Find the pressure at which Ba3ZrTi2O9 (Pmm2) has an effective electron mass of 0.900 mₑ, within 0.030 mₑ. The runs use r2SCAN in VASP. A separate method, PBEsol, was used to relax the structures first. The available settings are limited to 0, 2.5, 5 and 10 GPa.

We begin at 10 GPa and obtain 1.005 mₑ. Result of the first run: too high, at the end of the range. Hence the search continues on the one remaining side, with 2.5 GPa, which gives 0.831 mₑ. A straight line through the last two runs reaches the target at about 5.5 GPa. The nearest available setting is 5 GPa, which gives 1.001 mₑ. The search ends without a match: 2.5 GPa and 5 GPa are neighbouring settings whose results bracket 0.900 mₑ, yet both miss the tolerance. Closest is 2.5 GPa (0.831 mₑ). Linear interpolation places 0.900 mₑ at about 3.5 GPa.